Finding the biaxial strain in the (0001) plane that gives WMoSe2S2 (P3m1) a target band gap

The goal is the biaxial strain in the (0001) plane that brings the band gap of WMoSe2S2 (P3m1) to 0.27 eV, within 0.02 eV. We calculate with GFN1-xTB in tblite. For this question, the data set offers runs at -2, -1, 0, +1 and +2 % and nowhere else.

Starting at 0 %, the calculation gives 0.42 eV. That is too high, and one run does not show which way to go, so a second run follows at -2 %. It gives 0.60 eV. From a linear estimate through the last two points, the target lies near +1.7 %. We take +2 %, the nearest setting, and get 0.15 eV. A linear estimate from the last two runs puts the target near +0.9 %. We run at +1 %, the closest setting available, and obtain 0.28 eV. The result is close enough to the target, and no further run is needed.